Finding the biaxial strain in its plane at which the minimum direct gap of WTeSe (single layer) is 1.704 eV, within 0.030 eV, took several HSE06@PBE calculations in GPAW, which I describe below. The geometries come from an earlier relaxation with r2SCAN, not from these calculations. Bear in mind that the calculations can be set up at 0, +1.2, +2.4 and +4.8 % and at no other settings.

The first setting was 0 %, with a result of 1.761 eV. Since the starting run sat at the extreme end of the range and its result was already too high, the search could only move the other way. I tried +2.4 % next and got 1.463 eV. I then tried +1.2 %, between 0 % and +2.4 %, since the target lies between the results at those two settings. The result was 1.603 eV. The search ended without a match. The target of 1.704 eV lies between the results for the neighbouring settings 0 % and +1.2 %, but neither comes within the tolerance. 0 % is the closer one, giving 1.761 eV. Interpolating linearly between the two, the target would be reached at about +0.4 %.